**Effect of strain along [110] under uniaxial stress on the uniaxial stress of Pd8PI (P-4)**

At which strain along [110] under uniaxial stress does the uniaxial stress of Pd8PI (P-4) reach 0.99 GPa, within 0.20 GPa? Calculations with PBE in VASP answer this question. Calculations can only be run at -2, -1, +1 and +2 %.

A first run at +2 % results in 1.95 GPa. It is known that more stretching needs more tensile stress. As the current value is too high, the next setting is -1 %, and it gives -1.06 GPa.

Drawing a straight line through the last two results puts the target near +1.0 %, so the next run is at +1 %. It gives 1.02 GPa. Since the result falls within the tolerance of the target, the search ends.